Calculations with r2SCAN+rVV10 in VASP, done one candidate at a time, are used to find which of 13 crystals that contain cadmium has a formation energy of -1.7913 eV/atom within 0.0600 eV/atom.

Known values of the mean nearest-neighbour distance from earlier calculations are collected for all candidates here.

```
candidate                  mean nearest-neighbour distance (Å)
CdSnO2 (P4mm)                                             2.18
CdGeO2 (P4mm)                                             2.07
CdSe (Cmcm)                                               2.76
K4CdP2 (R-3m)                                             2.90
CdSnS2 (P4mm)                                             2.63
ZnCdGeO3 (P4mm)                                           2.09
MgZn8CdSe10 (Pm)                                          2.45
CdHgS2 (R3m)                                              2.52
CdGe2SnO7 (C2)                                            1.81
CdPbTeSe (P3m1)                                           2.77
CdSnBr2O2 (P4mm)                                          2.45
Zn2CdSn3O6 (P4mm)                                         2.12
RbCdF3 (cubic perovskite)                                 2.39
```

Among crystals that contain cadmium, a larger mean nearest-neighbour distance has mostly gone with a higher formation energy in earlier results, and the search uses this to choose. Zn2CdSn3O6 comes first. Its formation energy is -1.2018 eV/atom. Too high a value calls for a smaller mean nearest-neighbour distance. The candidate CdGe2SnO7, with 1.81 Å, is calculated next and gives -1.8197 eV/atom. The search ends here, since this crystal meets the target of -1.7913 eV/atom.